**MoTeSe (single layer): finding the biaxial strain in its plane that gives the wanted minimum direct gap**

Goal for MoTeSe (single layer): find the biaxial strain in its plane that gives a minimum direct gap of 1.126 eV, to within 0.020 eV. Runs are done in VASP at the r2SCAN level. Runs can be done only at -2.4, -1.2, 0, +1.2 and +2.4 %.

Beginning with −2.4 %, the value comes out at 1.581 eV. With the first run at the end of the range and the result too high, the search can only go one way. 0 % comes next and gives 1.337 eV.

On a linear estimate the target lies at about +2.1 %. The closest setting that can be run is +2.4 %: 1.129 eV. Target reached, and the search ends after three runs.